The question here is at which biaxial strain in the (0001) plane the in-plane stress of Ga4CdSb4Se (R3m) reaches 0.96 GPa, to within 0.20 GPa. We answer it with r2SCAN calculations in VASP. Any answer must be taken from the settings that can actually be run, which are -1.6, -0.8, +0.8 and +1.6 %.

We start at +1.6 %, which gives 1.77 GPa. So far the result is too high, and we know that more stretching needs more tensile stress. That points to -0.8 % as the next setting. It gives -0.97 GPa. The linear estimate based on the last two results is about +0.89 %, so the next run is at +0.8 %, the nearest available setting. It gives 0.92 GPa. This meets the target of 0.96 GPa within the tolerance, so no further runs are needed.

All of the runs above are collected in the following table, in the order in which they were made.

| strain (%) | in-plane stress (GPa) |
|---|---|
| 1.6 | 1.77 |
| -0.8 | -0.97 |
| 0.8 | 0.92 |